Selecting from crystals that contain molybdenum by formation energy

This workflow searches 15 crystals that contain molybdenum for one whose formation energy equals -0.4384 eV/atom to within 0.0400 eV/atom, calculating candidates one after another with rev-vdW-DF2 in VASP. The following table gives the mean nearest-neighbour distance of the candidates, taken from calculations made earlier.

| candidate | mean nearest-neighbour distance (Å) |
|---|---|
| VMo3Se8 (Imm2) | 2.5178 |
| ZrMoTe3Se (P3m1) | 2.7521 |
| TaMoS4 (P-3m1) | 2.4427 |
| MoSn2Se6 (C2/m) | 2.6222 |
| NiMo (WC type) | 2.6373 |
| WMo3S12 (P4) | 2.1864 |
| ReMoS4 (P-6m2) | 2.4084 |
| W2Mo2Te3Se5 (P3m1) | 2.5958 |
| MoTeS (R3m) | 2.5295 |
| Nb2WMoSe8 (Imm2) | 2.5734 |
| Mo4Te3SeS4 (P3m1) | 2.5107 |
| MoBiF (P-6m2) | 2.5901 |
| PtMoTe4 (P-6m2) | 2.7342 |
| WMo3Se8 (Pmm2) | 2.5406 |
| MoTeO6 (P2_1/m) | 1.8365 |

For crystals that contain molybdenum, a larger mean nearest-neighbour distance has mostly been found together with a higher formation energy in earlier results. The search uses this to decide which candidate to calculate next.

The search starts with MoTeO6, and the calculation gives -1.3435 eV/atom. Since the result lies below the target, a crystal with a larger mean nearest-neighbour distance is taken next: ReMoS4, at 2.4084 Å, which gives -0.7085 eV/atom. Drawing a straight line through the two most recent results places the target near a mean nearest-neighbour distance of 2.6517 Å. The nearest remaining crystal is NiMo, at 2.6373 Å, which yields 0.1318 eV/atom. A straight line through the last two results puts the target at a mean nearest-neighbour distance of about 2.4820 Å. Of the remaining candidates, Mo4Te3SeS4 comes closest with 2.5107 Å, and it gives -0.6417 eV/atom. From the last two points, a linear estimate suggests a mean nearest-neighbour distance of roughly 2.5440 Å. The candidate nearest to this is WMo3Se8, with 2.5406 Å, and its result is -0.6505 eV/atom. Contrary to the rule of thumb, WMo3Se8 lands further from the target, so the mean nearest-neighbour distance cannot be the only factor. The search goes on. Since the result lies below the target, a crystal with a larger mean nearest-neighbour distance is taken next: W2Mo2Te3Se5, at 2.5958 Å, which gives -0.4213 eV/atom. The result matches the target of -0.4384 eV/atom within the tolerance, so the search stops with this crystal.